Search for a given effective electron mass in crystals that contain aluminium

Aim: among 8 crystals that contain aluminium, find one with an effective electron mass of 0.10 mₑ, within 0.01 mₑ. Candidates are calculated one by one with PW91 in PySCF. Before these calculations, the crystal structures had been relaxed with PBEsol.

Each candidate's band gap, taken from earlier calculations:

```
candidate          band gap (eV)
Al3SbAs2 (P3m1)            0.740
YAl2GaN4 (P-42m)           1.858
AlP (zinc blende)          1.645
ScAl2GaN4 (P-42m)          3.001
AlP (wurtzite)             2.012
AlIn2SbP2 (Imm2)           0.321
Al2SbAs (P3m1)             0.341
ScAl2GaO6 (R3)             4.719
```

Among crystals that contain aluminium, those whose band gap is larger have mostly shown a larger effective electron mass in earlier results. The search uses this as a guide.

1. Starting with ScAl2GaO6, the calculated effective electron mass is 0.46 mₑ.
2. To come down, the next choice is Al3SbAs2, whose band gap of 0.740 eV is smaller. It gives 0.11 mₑ.

The result meets the target of 0.10 mₑ, which ends the search with this crystal.